This search looks for the share of Se replaced by S that gives Na2MgSe2 (P-4m2) a refractive index of 1.90, within 0.01. All runs use PBEsol in VASP. Calculations can be done for 0, 25, 50, 75 and 100 % and for no other settings.

At 50 %, the first calculation gives 1.93.

This is too high. One run does not show which way to go, so a second run is made at 100 %. It gives 1.87.

A straight line through the last two runs reaches the target at about 75 %. The nearest available setting is 75 %. It gives 1.90.

The target was 1.90. This result is within the tolerance. No further runs are needed.

Below is the full list of runs, kept in the order they were made.

```
share replaced (%)  long-wavelength refractive index
50                                              1.93
100                                             1.87
75                                              1.90
```